# Locating the biaxial strain in the (110) plane that gives Ba2ZrSnO6 (P4/mmm) a chosen volume per atom

Calculations with PBEsol, run in SIESTA, are used to find the biaxial strain in the (110) plane at which Ba2ZrSnO6 (P4/mmm) has a volume per atom of 13.976 Å³ to within 0.050 Å³. Only the following settings can be calculated: -2.4, -1.2, 0, +1.2 and +2.4 %.

First run: 14.448 Å³ at 0 %. Because stretching a crystal usually gives it more volume, a value that is too high points towards -2.4 %. That setting yields 13.960 Å³. That meets the target of 13.976 Å³ within the tolerance, and the search stops after two runs. Interpolation between the runs puts exactly 13.976 Å³ at about -2.32 %.